Finding the biaxial strain in the (001) plane that gives GaFe3 (Cu3Au type) a wanted density

At which biaxial strain in the (001) plane does GaFe3 (Cu3Au type) have a density of 8.031 g/cm³, within 0.004 g/cm³? We answer this question with MACE-MPA-0 calculations in MACE. For this question, the available settings are -1.5, -0.75, 0, +0.75 and +1.5 %, and we cannot compute any values in between.

At -0.75 %, our first run yields 8.053 g/cm³. So far the result is too high. We know that stretching a crystal usually lowers its density. This points to +0.75 %, which yields 8.011 g/cm³.

The last two runs suggest, by a straight line, that the target lies at about +0.04 %. We therefore run at 0 %, the closest available choice, and get 8.033 g/cm³. Since the value is within the tolerance, the search ends.

Here are all the runs described above, listed from first to last:

```
strain (%),density (g/cm³)
-0.75,8.053
0.75,8.011
0,8.033
```